# Adjusting share of P replaced by N to reach a target mean nearest-neighbour distance for Ga4AsP3 (Amm2)

Calculations with MACE-MPA-0 in MACE are used to find the share of P replaced by N that gives Ga4AsP3 (Amm2) a mean nearest-neighbour distance of 2.12 Å, with a tolerance of 0.02 Å. Runs are available at 0, 33.3, 66.7, 83.3 and 100 % and at no intermediate or further settings.

A first run at 83.3 % results in 2.08 Å.

This is too low. Since one run does not show which direction to go, a second run is made at 33.3 %. It gives 2.20 Å.

The straight line through the two most recent results crosses the target at about 67 %. At 66.7 %, the nearest setting available, the result is 2.13 Å.

This is sufficiently close to the target of 2.12 Å, so the search ends after three runs.

The table below records each of the runs described above in the sequence in which they were carried out.

| share replaced (%) | mean nearest-neighbour distance (Å) |
|---|---|
| 83.3 | 2.08 |
| 33.3 | 2.20 |
| 66.7 | 2.13 |